This section determines, by rVV10 calculations in VASP, the share of Se replaced by S that brings the lattice parameter a of PtSeO (P3m1) to 3.4682 Å with a tolerance of 0.0060 Å. The available runs are restricted to 0, 25, 50, 75 and 100 %.

The search begins at 75 %, where the value is 3.4395 Å. That is too low, but which way to go is not yet known from one run. A trial at 25 % gives 3.4950 Å.

A straight line through the last two runs reaches the target at about 49 %. The nearest available setting is 50 %, which gives 3.4651 Å. That lies within tolerance of the target of 3.4682 Å, and the search stops after three runs.

The runs described above are listed in the table below in the order in which they were carried out.

| share replaced (%) | a (Å) |
|---|---|
| 75 | 3.4395 |
| 25 | 3.4950 |
| 50 | 3.4651 |